## Finding the pressure at which SiC (P3m1) reaches a target mean nearest-neighbour distance

The mean nearest-neighbour distance of SiC (P3m1) should come to 1.8548 Å, within 0.0020 Å. Calculations in VASP with PBE show at which pressure this happens. Runs are possible only at 0, 5, 10 and 15 GPa.

A run at 0 GPa opens the search with 1.8947 Å.

The current result is too high. It is known that pressure usually brings the atoms closer together. This points to 5 GPa, which gives 1.8806 Å.

The linear estimate from the last two runs is about 14.1 GPa. We run at 15 GPa, the closest available setting, and get 1.8558 Å.

This meets the target of 1.8548 Å within the tolerance, and the search stops.